## Screening of crystals of three elements for a target longitudinal speed of sound

A search is made among 10 crystals of three elements for a longitudinal speed of sound of 5.32 km/s, within 0.10 km/s. One candidate at a time is calculated, with PBE in CP2K 2026.2. The mean atomic mass of each candidate is already known and is listed below.

| candidate | structure | mean atomic mass (u) |
|---|---|---|
| Ge2PbSe3 | P-3m1 | 98.2 |
| AlInAs2 | P-4m2 | 72.9 |
| BaZrO3 | cubic perovskite | 55.3 |
| Ge2SeS | R-3m | 64.1 |
| Al3AsP2 | I-4m2 | 36.3 |
| Al4CuPt | P4/mmm | 61.1 |
| AlInO3 | R32 | 38.0 |
| Si2GeO6 | C2 | 25.0 |
| LiSbS2 | P-3m1 | 48.2 |
| Pb3SeS2 | P-3m1 | 127.4 |

Among crystals of three elements, a higher mean atomic mass has mostly gone with a lower longitudinal speed of sound in earlier results. The choice is guided by this.

For Al3AsP2, taken first, the longitudinal speed of sound is 7.05 km/s. The value lies above the target. A higher mean atomic mass is therefore sought, and Ge2SeS, at 64.1 u, gives 5.00 km/s. Linear estimate: a mean atomic mass of about 59.8 u. Nearest remaining candidate: Al4CuPt, at 61.1 u. Result: 5.25 km/s. This crystal is the one sought, and the search ends.